## Target maximum zone-centre phonon frequency without LO shift for GaAs (wurtzite): search over pressure

This search targets a maximum zone-centre phonon frequency without LO shift of 260 cm⁻¹, within 1 cm⁻¹, for GaAs (wurtzite), varying the pressure. All runs use PBE in the unnamed code. Runs can be performed at 0, 1.5, 3, 4.5 and 6 GPa, and at no other setting.

A first calculation at 0 GPa gives 253 cm⁻¹.

The first run used the extreme setting at one end of the available range, and its value was already too low. Only settings on one side of it could therefore raise the value, and the next run used 3 GPa, which gave 267 cm⁻¹.

Linear estimation from the last two runs places the target near 1.5 GPa. The closest available setting, 1.5 GPa, gives 260 cm⁻¹.

The result agrees with the target of 260 cm⁻¹ within the tolerance, so no further runs were made.

The following table summarizes every run described in the text, in the sequence in which it was performed.

```
pressure (GPa)  max. phonon at Γ, no LO shift (cm⁻¹)
0                                                253
3                                                267
1.5                                              260
```